I looked for the share of Ga replaced by Al at which Ga2O3 (C2/m) has a lattice parameter b of 3.022 Å, allowing 0.001 Å either way, using AM05 in SIESTA. The calculations can only be carried out at 0, 25, 50, 75 and 100 %, so the answer is limited to these settings.

The calculation at 25 %, the first of the series, gave 3.024 Å. Since the value was too high and the direction was not yet known, I made a second run at 50 %, obtaining 3.018 Å. I was not able to find a setting that reaches the target. The results for 25 % and 50 %, which are adjacent among the available settings, bracket 3.022 Å without either being within the tolerance. The closest result is that of 25 %, 3.024 Å. On a straight line between the two, the target would be reached at about 33 %.